The question here is what share of Te replaced by S brings the mean nearest-neighbour distance of InTe (single layer) to 2.52 Å, to within 0.01 Å. Calculations with PBEsol in GPAW answer it. Calculations were possible at 0, 33.3, 50, 83.3 and 100 %, and at no other settings.

First run at 0 %: 2.80 Å.

The value from the first run is too high, and that run used the end setting of the range. So the only settings worth trying are on the opposite side. With 50 % the result is 2.60 Å.

A straight line through the last two runs reaches the target at about 70 %. The nearest available setting is 83.3 %, which gives 2.54 Å.

Drawing a straight line through the last two results puts the target near 94 %. I ran the nearest setting, 100 %, and got 2.51 Å.

Good enough. The search ends here, after four runs in total.

All runs described above are collected in the table below, in run order.

<table>
<tr><th>share replaced (%)</th><th>mean nearest-neighbour distance (Å)</th></tr>
<tr><td>0</td><td>2.80</td></tr>
<tr><td>50</td><td>2.60</td></tr>
<tr><td>83.3</td><td>2.54</td></tr>
<tr><td>100</td><td>2.51</td></tr>
</table>